Question: which of 13 crystals that contain indium has a band gap of 1.012 eV, within 0.070 eV? Band gap was calculated one candidate at a time with revTPSS in VASP. The input structures are r2SCAN-relaxed.

Known beforehand for each candidate is its mean atomic mass:

```
candidate             mean atomic mass (u)
AlIn7Sb7As (Pm)                        110
Sc2AlInN4 (I-4m2)                       36
Zn2AlIn3O8 (R-3m)                       45
In2Ag3Au (Pm)                          125
In2BrCl (Amm2)                          86
ScZnInO4 (R3m)                          41
AlInSbN (P3m1)                          69
Al2Ga3InN6 (Cm)                         38
InAgTeS (I2_12_12_1)                    96
Zr2InAgO6 (I-42m)                       50
InSb (wurtzite)                        118
InCu6Bi (Pmm2)                          88
InP (WC type)                           73
```

For crystals that contain indium, previous results show a trend: higher mean atomic mass, mostly smaller band gap. The choice of candidates follows it.

Starting with InAgTeS, the band gap comes out as 0.387 eV.

Too low, so next a crystal with a lower mean atomic mass: AlInSbN (69 u), which gives 0.000 eV.

Contrary to the rule of thumb, AlInSbN lands further from the target, so more than mean atomic mass matters. Since the value is too low, a lower mean atomic mass is needed. Sc2AlInN4, with 36 u, gives 1.405 eV.

A straight line through the last two results puts the target at a mean atomic mass of about 45 u. The closest remaining candidate is Zn2AlIn3O8 (45 u), which gives 1.691 eV.

For Zn2AlIn3O8 the value moved away from the target. The tendency with mean atomic mass does not hold here. Since the value is too high, a higher mean atomic mass is needed. Zr2InAgO6, with 50 u, gives 1.047 eV.

This crystal meets the target within the tolerance. Total: five runs.